# Finding the biaxial strain in the (110) plane that gives HfW (CsCl type) the wanted mean nearest-neighbour distance

Goal: find the biaxial strain in the (110) plane at which HfW (CsCl type) has a mean nearest-neighbour distance of 2.845 Å, give or take 0.001 Å. Method: PBEsol in VASP. For this check, the available settings are 0, +0.8, +1.6 and +2.4 %, so the answer has to come from one of those.

Run 1 at 0 % comes out at 2.853 Å.

First run: an extreme setting, and the value is too high. There is nothing further out in that direction, so the search moves the other way. +0.8 % gives 2.845 Å.

This one is inside the tolerance, and the search ends with two runs.